Using PET-MAD-S 1.6 in UPET, I look for the pressure at which the mean nearest-neighbour distance of ZrTaSiC (R3m) equals 2.3258 Å, within 0.0020 Å. I can only run the calculations at 0, 3, 6 and 9 GPa, so the answer must be picked from these settings.

The first calculation is at 3 GPa. It gives 2.3369 Å.

With the value too high, I look at what we know: pressure usually brings the atoms closer together. This points me to 6 GPa, and that run gives 2.3264 Å.

That is close enough to 2.3258 Å, and the search ends.